Finding the biaxial strain in the (0001) plane at which NaYAsBr (R3m) reaches a target electronic permittivity

The question is which biaxial strain in the (0001) plane gives NaYAsBr (R3m) an electronic permittivity of 6.808, with a tolerance of 0.009. LDA calculations in the unnamed code settle it. Only the settings -2, -1, 0, +1 and +2 % are available for calculation, and no values in between can be run.

A first run at 0 % yields 6.841. Too high, but the direction is not yet clear from a single run. A second run at -1 % gives 6.897. A straight line through the last two runs reaches the target at about +0.6 %. The nearest available setting, +1 %, gives 6.802. This is within the tolerance. The search is complete after three runs.

The table below lists every run described above, in the order in which they were made.

```
strain (%)	electronic relative permittivity
0	6.841
-1	6.897
1	6.802
```